We look for a crystal among 11 crystals that contain rubidium whose band gap is 3.3 eV, to within 0.2 eV. Each candidate is calculated separately with HSE06@PBE, using GPAW. The calculations used structures that had first been relaxed with PBE. The following table gives the known mean atomic mass of the candidates.

| candidate | structure | mean atomic mass (u) |
|---|---|---|
| Rb2S | antifluorite | 67.7 |
| RbO | Immm | 50.7 |
| Cs3RbF4 | Cmmm | 70.0 |
| RbBe2BO3F2 | R32 | 22.3 |
| Rb4PbCl6 | R-3c | 69.3 |
| CsRbSnBr6 | F-43m | 90.7 |
| CsRbLu2Se4 | C2/m | 110.5 |
| CsRb3H2Br2 | I4/mmm | 68.9 |
| RbCdF3 | cubic perovskite | 51.0 |
| RbF | zinc blende | 52.2 |
| RbAgBi2O4 | C2 | 84.4 |

Previous results for crystals that contain rubidium suggest a rule we can use here: a higher mean atomic mass mostly comes with a smaller band gap. We pick candidates accordingly.

1. For Rb4PbCl6, the first candidate, the band gap is 5.4 eV.
2. The value exceeds the target. A candidate with a higher mean atomic mass is CsRbSnBr6 (90.7 u), and its result is 2.4 eV.
3. Joining the two latest results by a straight line, we expect the target near a mean atomic mass of 84.3 u. We take RbAgBi2O4, whose mean atomic mass of 84.4 u is nearest, and obtain 3.2 eV.

This crystal is therefore the one we were looking for, and the search ends after three runs.